Among 10 crystals that contain barium, which one has a band gap of 2.2 eV to within 0.1 eV? I find out by calculating candidates one by one with PBE, in GPAW.

The following table collects the formation energies of the candidates, taken from earlier calculations.

| candidate | formation energy (eV/atom) |
|---|---|
| BaSrF4 (R-3m) | -3.87 |
| BaSrMn2O6 (P6_3/mmc) | -2.21 |
| BaMg2 (P6_3/mmc) | -0.09 |
| Ba5Sr3Zn4S12 (Pm) | -1.68 |
| BaS (P6_3/mmc) | -2.01 |
| BaI2 (Pnma) | -1.95 |
| Ba2HfTe4 (I4/mmm) | -1.28 |
| BaNa2SnO4 (P-6m2) | -1.65 |
| Ba4BiSb (I4mm) | -0.83 |
| BaCu2As2 (I4/mmm) | -0.52 |

The choice is guided by a trend seen earlier for crystals that contain barium. Where the formation energy is higher, the band gap is mostly smaller.

I start with Ba4BiSb and obtain 0.0 eV. Since the result lies below the target, I choose a candidate with a lower formation energy. It is BaI2 (-1.95 eV/atom), and the result is 3.5 eV. The linear estimate through the last two points is a formation energy of -1.53 eV/atom. The nearest candidate still open is BaNa2SnO4, with -1.65 eV/atom. The result is 0.0 eV. A straight line through the last two results puts the target at a formation energy of about -1.84 eV/atom. Of the candidates left, Ba5Sr3Zn4S12 comes nearest with -1.68 eV/atom, and it gives 2.2 eV. With this result the crystal matches the target, and I stop.